Among 13 aluminium-doped crystals, we looked for one with a maximum gap near the Fermi level of 1.2 eV, within 0.2 eV. The maximum gap near the Fermi level was calculated with PBEsol in VASP, candidate by candidate. The table shows the distance to the site's neighbours of the candidates, as found in earlier calculations.

```
candidate   crystal structure                      defect  mean distance to neighbours (Å)
Zr2SiGeO8               P-4m2  Al-doped, cell of 24 atoms                           1.7360
Cs3ZnBr5               I4/mcm  Al-doped, cell of 36 atoms                           2.5256
Si3Ge2SnN8                 Pm  Al-doped, cell of 28 atoms                           1.8657
Zn3P2S8                 P-4n2  Al-doped, cell of 26 atoms                           2.2765
MgCdS2                   R-3m  Al-doped, cell of 28 atoms                           2.5044
In2S3                    P6_1  Al-doped, cell of 30 atoms                           2.3982
SiO2                     P2_1  Al-doped, cell of 36 atoms                           1.7366
Si2N2O                 Cmc2_1  Al-doped, cell of 30 atoms                           1.8136
Mg3ZnO4                 Pm-3m  Al-doped, cell of 64 atoms                           1.9509
MgSiO3                    R-3  Al-doped, cell of 40 atoms                           2.0217
Si3N4                  P6_3/m  Al-doped, cell of 28 atoms                           1.8329
Zn2Sn3O8               P6_3mc  Al-doped, cell of 26 atoms                           1.8628
Sn2PbC3                  P3m1  Al-doped, cell of 24 atoms                           2.0645
```

We relied on a trend seen in aluminium-doped crystals. Where the distance to the site's neighbours was larger, the maximum gap near the Fermi level was mostly smaller. The next candidate was picked on that basis. First came Al-doped SiO2. Its maximum gap near the Fermi level was 5.4 eV. That was too high. So a crystal with a larger distance to the site's neighbours came next: Al-doped In2S3, with 2.3982 Å. It gave 1.7 eV. Fitting a straight line to the last two results gave a distance to the site's neighbours of about 2.4876 Å. The next run was on Al-doped MgCdS2, with 2.5044 Å. The value was 1.3 eV. That was within the tolerance, so this crystal was the one sought. No more crystals were tried.